## Finding the biaxial strain in the (0001) plane that gives CaZn2As2 (P-3m1) a chosen minimum optical phonon frequency

This part searches for a value of the biaxial strain in the (0001) plane that brings the minimum optical phonon frequency of CaZn2As2 (P-3m1) to 71.9 cm⁻¹. Results within 0.5 cm⁻¹ count as a match. The method is PBEsol, and the program is VASP 6.6.1. Results can be computed for -3, -2, -1 and 0 %, but not for any other setting.

The first calculation is at 0 %. The result is 61.0 cm⁻¹. The first result, taken at the outermost setting, was under the target. The search can only move one way from there, so -1 % followed, giving 64.7 cm⁻¹. A linear estimate from the last two runs puts the target near -2.9 %. The closest setting I can use is -3 %. The result there is 71.9 cm⁻¹. The result matches 71.9 cm⁻¹ within the tolerance. So the search stops after three runs.